Finding the biaxial strain in the (0001) plane at which NaS (P6_3/mmc) reaches a wanted mean nearest-neighbour distance

For NaS (P6_3/mmc), we ask which biaxial strain in the (0001) plane gives a mean nearest-neighbour distance of 2.5487 Å, with a tolerance of 0.0008 Å, and answer it with PET-OMat-S runs in UPET. Runs can be performed at -0.5, 0, +0.5 and +1 %, but not at any intermediate setting.

A first run at 0 % gives 2.5385 Å. So far the value is too low. We know that stretching a crystal usually moves its atoms apart, so the search continues with +1 % and obtains 2.5485 Å. The result falls within the tolerance, and no further runs are needed.